For Ni2Ir2SiGe3 (Pm), the question is which pressure gives a density of 11.977 g/cm³ within 0.040 g/cm³. Each run is a PBEsol calculation in GPAW 26.7.0. The answer is limited to the computed settings, which are 0, 4, 8, 12 and 16 GPa.

The first run, at 0 GPa, gives 11.113 g/cm³.

The value so far is too low. Since pressure raises the density, the next run uses 4 GPa, which gives 11.350 g/cm³.

Drawing a straight line through the last two runs puts the target near 14.6 GPa. The closest available setting is 16 GPa, which gives 11.976 g/cm³.

This value is close enough to 11.977 g/cm³, so no further runs are needed. Total: three runs.